Screening crystals of three elements for a target band gap

Which of 15 crystals of three elements has a band gap of 1.18 eV, within 0.10 eV? The band gap is calculated for one candidate at a time with RPBE in GPAW 26.7.0. All calculations use structures relaxed beforehand with PBE. For each candidate, the table gives the known mean atomic mass.

| candidate | structure | mean atomic mass (u) |
|---|---|---|
| CaCO3 | Ama2 | 20.02 |
| ZnCdH4 | Cmmm | 30.30 |
| HfTiO4 | P2/c | 48.39 |
| NbSbSe4 | Cmmm | 88.43 |
| Sc2InN3 | Immm | 41.13 |
| Co9Rh2Ir | P-62m | 77.37 |
| Co6WMo | P-6m2 | 79.17 |
| ZrSnSe4 | Imma | 87.64 |
| Al3Sb2P | I-4m2 | 59.24 |
| PbZrO3 | P4mm | 69.28 |
| AlIn3P4 | P-43m | 61.92 |
| Nb4AlTe8 | F-43m | 109.19 |
| InAgSn2 | C2/m | 115.03 |
| MgHg2N2 | I4/mcm | 90.70 |
| AlGa5N6 | P31m | 38.30 |

For crystals of three elements, earlier results point to a trend: a higher mean atomic mass mostly comes with a smaller band gap. The choice of candidates follows it.

A first calculation, for ZrSnSe4, yields a band gap of 0.00 eV. This is too low, so a crystal with a lower mean atomic mass comes next: AlIn3P4, whose mean atomic mass is 61.92 u. It gives 1.18 eV. This is the crystal that was looked for, and the search ends here.